**Which biaxial strain in the (001) plane gives Cr2CoO4 (spinel) the density we want?**

The task is to find the biaxial strain in the (001) plane at which Cr2CoO4 (spinel) has a density of 5.15 g/cm³, within 0.01 g/cm³, using rigid-ion Morse calculations in LAMMPS. Runs are possible at -2.4, -1.6, -0.8 and 0 %, and at no other settings.

A first calculation is made at 0 %. It returns 5.11 g/cm³. The result so far is too low, and physics points the way: stretching a crystal usually lowers its density. Moving accordingly to -0.8 % gives 5.15 g/cm³. That is within the tolerance, so the search ends after two runs.